The question is which share of In replaced by Al brings the effective electron mass of GaIn3N4 (Cm) to 0.223 mₑ, within 0.010 mₑ. Calculations with r2SCAN in the unnamed code answer it. Runs are available only at 0, 33.3, 66.7 and 100 %.

Run 1 at 100 % yields 0.282 mₑ. Run one sat at the edge of the available settings and came out too high. With one side left to search, 33.3 % is next. Result: 0.141 mₑ. From a straight line through the two latest results, the target is expected near 72 %. At 66.7 %, the nearest setting available, the result is 0.220 mₑ. This is within tolerance. The search ends.